Our aim is to tune the biaxial strain in the (11-20) plane until the density of YGaN2 (P3m1) equals 5.524 g/cm³ within 0.006 g/cm³, with every step computed using LDA in VASP. For this question we are restricted to runs at -2.25, -1.5, -0.75 and 0 %.

A first calculation at 0 % returns 5.439 g/cm³.

The result up to this point is too low. It is known that stretching a crystal usually lowers its density, so the setting has to be shifted accordingly, and with -1.5 % the calculation gives 5.510 g/cm³.

The direction was correct but the step not large enough, so we continue to -2.25 %, which gives 5.540 g/cm³.

The search ends without a suitable setting. The results for the neighbouring settings -2.25 % and -1.5 % lie on either side of the target of 5.524 g/cm³, but neither falls within the tolerance. The closer of the two is -1.5 %, with 5.510 g/cm³, and a straight line between the two results would reach the target at about -1.85 %.